We search 17 films with (001) faces for an ionisation energy of 1.956 eV, within 0.200 eV, calculating one candidate at a time with r2SCAN+D3(BJ)-ATM in the unnamed code. The following table gives the band gap of every candidate, as found in earlier calculations.

| candidate | crystal structure | film | band gap (eV) |
|---|---|---|---|
| TaAlO4(001) | C2/m | 6.1 Å | 4.884 |
| YSc2N3(001) | Cmcm | 7.0 Å | 0.691 |
| SiGeN2O(001) | P2_1 | 19.2 Å | 3.283 |
| Zr5Si5Se4O16(001) | – | 13 Å, Se at the surface | 0.698 |
| Zr5Si5S4O16(001) | – | 13 Å, S at the surface | 1.680 |
| NbGaO4(001) | P2/c | 9.9 Å | 3.058 |
| Mg4VO5(001) | I4/m | 4.2 Å | 0.266 |
| LaBiO4(001) | C2/c | 4.1 Å | 1.638 |
| Cs2O(001) | Pnnm | 10.5 Å | 0.670 |
| ZrSiO4(001) | – | 13 Å, O at the surface | 4.580 |
| SiO2(001) | P4_2/mnm | 4.0 Å | 2.870 |
| Mg4Zn3O7(001) | C2/m | 13.4 Å | 2.247 |
| CaSO4(001) | Cmcm | 10.5 Å | 6.348 |
| ScVO4(001) | I4_1/a | 5.3 Å | 3.334 |
| LaScO3(001) | Pnma | 11.3 Å | 4.128 |
| ScN(001) | rock salt | 20.3 Å | 0.289 |
| ThGeO4(001) | I4_1/a | 5.7 Å | 4.429 |

Since earlier results for films with (001) faces show that a larger band gap mostly comes with a higher ionisation energy, we choose the next candidate with this in mind.

Beginning with NbGaO4(001), we find an ionisation energy of 7.226 eV.

The result is too high, so we pick Mg4VO5(001), which has a smaller band gap of 0.266 eV. Its calculation gives 1.899 eV.

We have therefore found the crystal in question and can stop here.